Mean nearest-neighbour distance of Si3N4 (P6_3/m) as a function of biaxial strain in the (0001) plane

The task is to find the biaxial strain in the (0001) plane at which the mean nearest-neighbour distance of Si3N4 (P6_3/m) reaches 1.7265 Å, within 0.0020 Å. PBE calculations in VASP provide the answer. The available runs cover -1.5, -0.75, 0, +0.75 and +1.5 % and no settings in between.

At 0 %, the first run yields 1.7443 Å. The current result is too high, and stretching a crystal usually moves its atoms apart. The search therefore tries -0.75 % next and obtains 1.7350 Å. The straight line through the two latest runs hits the target at about -1.44 %. We take -1.5 %, the nearest setting, and obtain 1.7261 Å. That meets the target of 1.7265 Å within the tolerance, and the search stops.